The target is an effective hole mass of 0.40 mₑ, within 0.02 mₑ. There are 13 crystals that contain indium to choose from. Each is calculated in turn with r2SCAN+rVV10 in VASP. The band gap of every candidate is known from earlier calculations. We list them below.

| candidate | structure | band gap (eV) |
|---|---|---|
| GaInS2 | P-6m2 | 1.5 |
| GaInSe3 | R3m | 0.7 |
| InSe | P6_3/mmc | 0.8 |
| YScInN3 | I4mm | 1.0 |
| Ga3InS4 | P3m1 | 1.7 |
| In2TeSe | P3m1 | 0.5 |
| YAl2InN4 | P2/m | 2.0 |
| ScInTe3 | Cmc2_1 | 0.7 |
| GaInAsP | P-4m2 | 0.9 |
| YSc4InN6 | Cm | 0.9 |
| InF | rock salt | 1.0 |
| GaIn2N3 | Cmcm | 0.5 |
| Ga2In2AsP3 | Pm | 0.7 |

Earlier results for crystals that contain indium show a trend. Those with a larger band gap mostly have a larger effective hole mass. We use this to guide the choice.

For YAl2InN4, the first candidate, the calculated effective hole mass is 0.60 mₑ. Too high. A crystal with a smaller band gap is next. GaInS2 has 1.5 eV and gives 0.46 mₑ. The value exceeds the target. YScInN3, whose band gap is smaller at 1.0 eV, is calculated next. It gives 0.41 mₑ. With 0.41 mₑ, YScInN3 meets the target. In total, three runs were made.